To determine the biaxial strain in the (0001) plane at which Hg4Se3S (P3m1) attains an in-plane stress of 1.11 GPa, within 0.20 GPa, a series of PBEsol calculations was carried out in VASP. Calculations are available only at -2.4, -1.2, +1.2 and +2.4 %, so the search is confined to these settings.

The search begins at −2.4 %, where the value is −2.03 GPa. Because more stretching needs more tensile stress, a result that is too low points to the side of the range where +1.2 % lies, and the run at that setting gave 1.01 GPa. This lies within the tolerance, and the search ended there.